# Adjusting thickness of a film with (100) faces to reach a target density of states near the Fermi level in Ti2InNi2 (P4_2/mnm)

For Ti2InNi2 (P4_2/mnm), we look for the thickness of a film with (100) faces that gives a density of states near the Fermi level of 1.10 states/eV per atom within 0.02 states/eV per atom. The density of states near the Fermi level is calculated with PBEsol, using VASP. Runs can be done at 3.4, 6.8, 10.3 and 13.7 Å, and at no other setting.

The first run, at 3.4 Å, gives 1.30 states/eV per atom. The result of the first run, made at the edge of the range of settings, was above the target. This leaves settings on one side only. Of these, 6.8 Å is run next, with the result 1.11 states/eV per atom. No further runs are needed, because this value is within the tolerance. In total, the search took two runs.